## Tuning the mean nearest-neighbour distance of CuTe (single layer) by biaxial strain in its plane

We search for the biaxial strain in its plane that brings the mean nearest-neighbour distance of CuTe (single layer) to 2.5848 Å, with a tolerance of 0.0005 Å. Each run uses PBEsol in GPAW. The calculations can be set up for the following settings and no others: 0, +0.5, +1 and +1.5 %.

We start at 0 % and obtain 2.5757 Å. The value so far is too low. Since stretching a crystal usually moves its atoms apart, the next run uses +1 %. It gives 2.5816 Å.

A straight line through the last two runs reaches the target at about +1.54 %. The nearest available setting is +1.5 %, which gives 2.5850 Å. The value is close enough to the target, so the search ends after three runs.